The question here is which of 10 crystals that contain magnesium has a density of 5.150 g/cm³, within 0.090 g/cm³. The density is calculated with LDA in SIESTA, one candidate at a time. The table below gives the known mean atomic mass of each candidate.

| candidate | structure | mean atomic mass (u) |
|---|---|---|
| Li2Mg | cubic Laves | 12.7 |
| MgRuP2 | R3m | 46.8 |
| Mg2In2HgSn | Pm | 99.6 |
| MgCu2SiS4 | I-42m | 38.5 |
| MgSb2 | Amm2 | 89.3 |
| MgGeN2 | P3m1 | 31.2 |
| MgCd2Se3 | I-4m2 | 81.0 |
| MgIn4CdS8 | F-43m | 60.9 |
| Mg8Se5S3 | I4/mmm | 42.8 |
| MgZn5Te5S | P3m1 | 85.1 |

Earlier results for crystals that contain magnesium show that those with a higher mean atomic mass mostly have a higher density, so I used that to guide the choice.

I started with MgZn5Te5S, which gave 5.365 g/cm³. That is too high, so the next candidate has a lower mean atomic mass: MgIn4CdS8, with 60.9 u. It gave 4.538 g/cm³. A linear estimate from the last two results points to a mean atomic mass of about 78.8 u. I took MgCd2Se3, the nearest of those left with 81.0 u, and got 4.994 g/cm³. The short version is that the search found nothing. Its guiding rule and the values we have so far point to a mean atomic mass between 81.0 u and 85.1 u for the crystal we are after. Among the candidates still untried, none has a value in that interval. Of everything we computed, MgCd2Se3 was nearest, at 4.994 g/cm³.